Bulk modulus across crystals that contain aluminium: locating a wanted value

This search goes through 11 crystals that contain aluminium to find one whose bulk modulus is 80 GPa, within 5 GPa. Candidates are run one at a time with LDA in VASP. Earlier calculations give the volume per atom of each candidate, listed in the table below.

| candidate | volume per atom (Å³) |
|---|---|
| TaAl2Ni (I-4m2) | 14.07 |
| AlAs (NiAs type) | 17.75 |
| AlCuAu (half-Heusler) | 15.93 |
| Ba2TaAlO6 (P4/mmm) | 12.54 |
| YAlN2 (P-6m2) | 13.53 |
| HfAl3 (Cu3Au type) | 16.29 |
| Al2Cd (CdI2 type) | 17.67 |
| LiAlSe2 (R-3m) | 17.90 |
| Al2In2SbAs3 (Pm) | 26.21 |
| Al3InSb4 (P-4m2) | 29.93 |
| AlGaSbP (P3m1) | 23.78 |

For crystals that contain aluminium, earlier results suggest that the bulk modulus is mostly lower when the volume per atom is larger. The choice of candidates follows this trend.

The search begins with Al3InSb4, whose bulk modulus is 54 GPa. The result is below the target. We move to a crystal with a smaller volume per atom, Al2In2SbAs3 at 26.21 Å³, and obtain 62 GPa. Drawing a straight line through the last two results, we expect the target near a volume per atom of 17.84 Å³. The closest remaining candidate is LiAlSe2 at 17.90 Å³, which gives 57 GPa. The result for LiAlSe2 does not follow the rule of thumb and moves away from the target. We keep in mind that the volume per atom is not the only factor and go on. Since the value is too low, we pick HfAl3, whose volume per atom is smaller at 16.29 Å³. The calculation gives 116 GPa. Fitting a straight line to the last two results places the target at a volume per atom of about 17.27 Å³. Al2Cd, at 17.67 Å³, is the closest of those left, and its result is 77 GPa. That settles it after five runs: this crystal is the one we were looking for.